Tuning the in-plane stress of ZrPtSi2 (Pmn2_1) by biaxial strain in the (010) plane

At which biaxial strain in the (010) plane does ZrPtSi2 (Pmn2_1) have an in-plane stress of -6.2 GPa? Tolerance 0.6 GPa. Runs use PET-OMat-S in UPET 0.3.1. We can compute at -2.4, -1.2, +1.2 and +2.4 % and at no other settings.

Run 1, at +2.4 %, gives 5.3 GPa.

Value too high at this point. More stretching needs more tensile stress, so we try -1.2 % next. The run gives -3.0 GPa.

By a straight line through the last two points, the target lies at about -2.6 %. The run at -2.4 %, the closest setting available, gives -6.0 GPa.

Close enough to -6.2 GPa. Search done after three runs.